At which strain along [010] under uniaxial stress does the density of SiGeO4 (Cmmm) reach 5.24 g/cm³, within 0.01 g/cm³? Calculations with PBEsol in Quantum ESPRESSO answer this. Only the settings 0, +1, +2 and +3 % are available for runs.

A first run at 0 % gives 5.28 g/cm³. The current result is too high. Because stretching a crystal usually lowers its density, the search turned to +1 %, which gave 5.24 g/cm³. The value falls within the tolerance. The search took two runs in all.